The question is at which strain along [001] under uniaxial stress the density of SrCa3Hg2Sn2 (P-4m2) reaches 5.94 g/cm³, within 0.01 g/cm³. Calculations with PET-MAD-S 1.6 in UPET answer it. Runs could be performed at -1.5, 0, +1.5 and +3 % and at no other settings.

A first calculation at 0 % gives 6.05 g/cm³. Since stretching a crystal usually lowers its density and the present value is too high, +1.5 % is the natural next setting. It yields 5.99 g/cm³.

A straight line through the last two runs reaches the target at about +2.8 %. The nearest available setting, +3 %, gives 5.93 g/cm³. This lies within the tolerance, and the search ends after three runs.

All runs are collected in the table below, in chronological order.

```
strain (%)	density (g/cm³)
0	6.05
1.5	5.99
3	5.93
```